Which of 13 crystals of space group P4/mmm has a maximum zone-centre phonon frequency without LO shift of 296 cm⁻¹, within 30 cm⁻¹? We answer this by calculating one candidate at a time with PBEsol in the unnamed code.

For each candidate, the volume per atom is known from previous calculations, as listed here.

```
candidate  volume per atom (Å³)
SrCaSbI                    34.5
CaHf2PbO6                  13.7
InNiAu2                    16.1
InNi2Cu                    12.8
TaAl6Cu                    15.2
Al3CuRu2                   13.1
Zr2TiTaN4                  10.9
ZrHfSiC                    15.6
Ba2InPO6                   13.0
LaLuAl2O6                  10.2
ZnIn2SiO6                  10.2
BaNaNb2O6                  12.9
In4NiAu                    21.1
```

Earlier results for crystals of space group P4/mmm show that those with a larger volume per atom mostly have a lower maximum zone-centre phonon frequency without LO shift. This guides the choice of the next candidate.

The first calculation, for Ba2InPO6, gives 1028 cm⁻¹. That is too high, so a crystal with a larger volume per atom is next: SrCaSbI, with a volume per atom of 34.5 Å³. It gives 167 cm⁻¹. We are below the target and go to a smaller volume per atom: the calculation for InNiAu2, with a volume per atom of 16.1 Å³, yields 175 cm⁻¹. That is too low, so a crystal with a smaller volume per atom is next: CaHf2PbO6, with a volume per atom of 13.7 Å³. It gives 844 cm⁻¹. Joining the two latest results by a straight line, we expect the target near a volume per atom of 15.7 Å³. We take ZrHfSiC, whose volume per atom of 15.6 Å³ is nearest, and obtain 477 cm⁻¹. After five runs, the search comes to an end without finding the crystal. With a target of 296 cm⁻¹, the results and the guiding rule narrow the volume per atom to the range from 15.6 Å³ to 16.1 Å³. None of the candidates not yet computed lies inside it. The result closest to the target was that of InNiAu2, at 175 cm⁻¹.